We seek the strain along the line at right angles to a shortest lattice vector under uniaxial stress at which the band gap of Mo2Se3S (single layer) reaches 1.619 eV within 0.004 eV, using calculations with WC in FLEUR MaX-R8.1. Structural relaxation was carried out beforehand with PBEsol. Computations were restricted to -1, 0, +1 and +2 %.

A first run at 0 % gives 1.602 eV. This is too low, and one run does not show which way to go, so a second run is made at +2 %. It gives 1.534 eV. The last step went the wrong way, so the next run is at -1 %, on the other side. It gives 1.621 eV. This meets the target within tolerance, which ends the search.